The aim was to find the pressure at which the Drude plasma energy of OsO2 (rutile) reached 3.51 eV, within 0.01 eV. Each run was a PBEsol calculation in VASP 6.6.1. No runs were possible at settings other than 0, 5, 10 and 15 GPa.

The starting point was 0 GPa, where the value came out as 3.44 eV.

Starting from an extreme setting gave a value that was too low. With every remaining setting on one side, 10 GPa was tried next, and the result was 3.54 eV.

A straight line through the last two runs reached the target at about 7.0 GPa. The nearest available setting was 5 GPa, which gave 3.49 eV.

Between the adjacent settings 5 GPa and 10 GPa, the result passed through 3.51 eV without either value landing within the tolerance. The recorded best was 5 GPa, with 3.49 eV. On a straight line between the two results, the target would be reached at about 7.0 GPa.

All runs described above are listed below in the order in which they were carried out.

```
pressure (GPa)  Drude plasma energy (eV)
0                                   3.44
10                                  3.54
5                                   3.49
```